We searched among 9 crystals that contain lanthanum for one with a density of 4.362 g/cm³, within 0.300 g/cm³, calculating the density with PET-MAD-S 1.6 in UPET 0.3.1 for one candidate at a time. For all candidates, the mean atomic mass is available in advance and is summarized below.

| candidate | mean atomic mass (u) |
|---|---|
| LaAl3Hg (I4mm) | 84.1 |
| LaZn3As2P (P-6m2) | 73.7 |
| CsLaMoO5 (P4/nmm) | 56.0 |
| LaPt2 (cubic Laves) | 176.4 |
| LaGaRu (P4/nmm) | 103.2 |
| LaIr3Si2 (P6/mmm) | 128.6 |
| LaSi (Pnma) | 83.5 |
| LaMg (CsCl type) | 81.6 |
| BaLi4La (F-43m) | 50.7 |

The choice of candidates was guided by earlier results for crystals that contain lanthanum, in which a higher mean atomic mass mostly goes together with a higher density.

We began with BaLi4La, for which the calculation yields 2.796 g/cm³. The value falls short of the target, and we therefore selected LaZn3As2P, whose mean atomic mass of 73.7 u is higher. Its calculation gives 4.377 g/cm³. Its value matches the target of 4.362 g/cm³ within the tolerance, so this is the crystal that was sought.